We want the share of S replaced by Se at which La2S2O (Pnma) has a volume per atom of 25.39 Å³. A deviation of up to 0.10 Å³ is acceptable. The calculations use SevenNet-l3i5 in SevenNet. The calculations are limited to the settings 0, 12.5, 50, 75 and 100 %.

Step 1: run at 12.5 %. The value is 23.38 Å³. The value falls short of the target. We do not yet know the direction of change, so a second run is made at 0 %. The result is 23.34 Å³.

That step was in the wrong direction. We turn around and run at 75 %. It yields 25.36 Å³. The tolerance is met. The search took three runs.

All runs from this exercise are collected in the following table. The order is the order of calculation.

```
share replaced (%)  volume per atom (Å³)
12.5                               23.38
0                                  23.34
75                                 25.36
```